Aim: among 12 crystals that contain cadmium, find one with an effective hole mass of 1.658 mₑ, within 0.060 mₑ. Candidates are calculated one by one with r2SCAN in VASP 6.6.1.

Known minimum direct gap per candidate, taken from previous calculations:

```json
[
  {"candidate": "Mg4CdSe2S3", "structure": "R3m", "minimum direct gap (eV)": 2.8},
  {"candidate": "CdSnP2", "structure": "P-4m2", "minimum direct gap (eV)": 0.3},
  {"candidate": "Cd4Hg2Te4SeS", "structure": "C2", "minimum direct gap (eV)": 0.5},
  {"candidate": "CaZn2CdO4", "structure": "P3m1", "minimum direct gap (eV)": 1.2},
  {"candidate": "Mg2Cd3Hg3S8", "structure": "P222", "minimum direct gap (eV)": 1.3},
  {"candidate": "In4CdP4S", "structure": "R3m", "minimum direct gap (eV)": 0.9},
  {"candidate": "CdPbSe2", "structure": "P6_3mc", "minimum direct gap (eV)": 1.6},
  {"candidate": "Cd2SnPb2S5", "structure": "R3m", "minimum direct gap (eV)": 0.8},
  {"candidate": "CdCl2", "structure": "rutile", "minimum direct gap (eV)": 3.1},
  {"candidate": "Zn3CdSeS3", "structure": "P3m1", "minimum direct gap (eV)": 2.0},
  {"candidate": "Al4CdAs4S", "structure": "R3m", "minimum direct gap (eV)": 2.1},
  {"candidate": "ZnBeCd3Te4Se", "structure": "C222", "minimum direct gap (eV)": 1.4}
]
```

For crystals that contain cadmium, minimum direct gap and effective hole mass have mostly risen together in earlier results: a larger minimum direct gap, a larger effective hole mass. Candidates are picked accordingly. Run 1: Al4CdAs4S. Result 0.327 mₑ. A larger minimum direct gap should raise the result. Candidate CdCl2 (3.1 eV) gives 1.708 mₑ. This crystal is the one sought. Search complete.